We search 14 crystals of three elements for a minimum direct gap of 1.77 eV, allowing 0.10 eV either way. One candidate at a time, the minimum direct gap is calculated with PW91 in VASP.

Here are the values of formation energy for the candidates, known from earlier calculations.

```
candidate,structure,formation energy (eV/atom)
ScInO3,P6_3/mmc,-2.58
RbAuBr3,C2/m,-0.97
CdPb5Te6,C2/m,-0.39
Na3LiI4,P-43m,-1.35
Na3LiBr4,P-43m,-1.63
MgAl2O4,spinel,-3.10
TiNiSn,half-Heusler,-0.54
MgGa2O4,spinel,-2.21
ScAlO3,cubic perovskite,-2.96
ZrPtGe,half-Heusler,-1.02
MgGeN2,R-3m,-0.37
LaYO3,P3m1,-3.56
ZrTiO4,P-4m2,-3.21
Al2SbP,R3m,-0.35
```

We can use what earlier results tell us about crystals of three elements. In these, the ones with a higher formation energy mostly have a smaller minimum direct gap, and this steers the search. Starting with RbAuBr3, we find a minimum direct gap of 0.80 eV. The value lies below the target, so we turn to Na3LiBr4, whose formation energy of −1.63 eV/atom is lower. It comes out at 4.29 eV. A straight line through the last two results puts the target at a formation energy of about −1.15 eV/atom. Of the candidates left, ZrPtGe comes nearest (−1.02 eV/atom), and it gives 1.71 eV. This crystal matches the target of 1.77 eV, so the search ends after three runs.